Aim: among 10 films with (11-20) faces that contain phosphorus, find one with an ionisation energy of 5.66 eV, within 0.06 eV. Candidates are calculated one by one with HSE06@PBE in GPAW 26.7.0. Before these calculations, each structure was relaxed using PBE. Values of band gap for the candidates come from earlier calculations and are given below.

| candidate | crystal structure | film | band gap (eV) |
|---|---|---|---|
| Ga5In10As11P4(11-20) | – | 11 Å, P at the surface | 1.2 |
| Li4CdP2(11-20) | R-3m | 8.7 Å | 1.6 |
| Mg2PCl(11-20) | P3m1 | 11.9 Å | 2.3 |
| Al2InP3(11-20) | P3m1 | 8.0 Å | 2.1 |
| Li3P(11-20) | P6_3/mmc | 8.5 Å | 1.6 |
| AlGa2As2P(11-20) | P3m1 | 10.0 Å | 1.5 |
| AlB2SbP2(11-20) | P3m1 | 7.2 Å | 1.0 |
| AlIn2AsP2(11-20) | P3m1 | 8.3 Å | 2.0 |
| AlGa2P3(11-20) | P3m1 | 7.8 Å | 2.0 |
| K2Pb2SbP(11-20) | P3m1 | 8.9 Å | 0.7 |

Among films with (11-20) faces that contain phosphorus, a larger band gap has mostly gone with a higher ionisation energy in earlier results. The search uses this as a guide, within films with (11-20) faces that contain phosphorus. Al2InP3(11-20) is calculated first and gives 6.03 eV. That is too high, so next comes a crystal with a smaller band gap: AlIn2AsP2(11-20), at 2.0 eV. It gives 5.70 eV. This is the crystal that was looked for, so the search ends here.